Here it is shown how one of 11 crystals of space group Pmmn that contain tin can be found with a formation energy within 0.10 eV/atom of -0.44 eV/atom. Each calculation is made with PBEsol in VASP and covers a single candidate.

The table below gives the mean nearest-neighbour distance for each candidate, as obtained in earlier calculations.

```
candidate  mean nearest-neighbour distance (Å)
Hf2GeSnO8                                1.974
In3Sn                                    3.254
Hf2SiSnO8                                1.913
SnPbH2O                                  2.124
InPtSn                                   2.754
NiPd2Sn                                  2.700
NiAg5Sn2                                 2.808
CoCu2Sn                                  2.556
Ag2AuSn                                  2.900
CdSnSbBr                                 3.029
Ag2PdSn                                  2.793
```

In earlier results for crystals of space group Pmmn that contain tin, crystals with a larger mean nearest-neighbour distance mostly showed a higher formation energy. Candidates are therefore picked with this trend in mind.

1. First, Ag2AuSn is calculated, and a value of -0.09 eV/atom is found.
2. The result lies above the target. For this reason InPtSn is taken next, as its mean nearest-neighbour distance is smaller (2.754 Å). A value of -0.50 eV/atom is obtained.

The target, -0.44 eV/atom, is met within the tolerance, so the search ends with this crystal after two runs.